Reaching a target lattice parameter c in SrTiO3 (P4mm) by varying the pressure

At which pressure does the lattice parameter c of SrTiO3 (P4mm) come to 3.819 Å, within 0.009 Å? This is determined here by calculations with PET-OMat-S, carried out in UPET. Runs can be performed at 0, 5, 10, 15 and 20 GPa, and at no settings in between.

At 0 GPa, the first calculation gives a value of 3.989 Å. At this point the result is too high. It is known that pressure usually shortens the lattice parameters. This points the search toward 10 GPa, where the value is 3.874 Å. According to a straight line through the previous two runs, the target lies at about 14.8 GPa. At 15 GPa, the setting closest to this, the calculation gives 3.845 Å. A linear estimate from the last two results places the target near 19.5 GPa, so the next run is at 20 GPa, the closest available setting. It yields 3.818 Å. This is within the tolerance of the target, so the search ends here.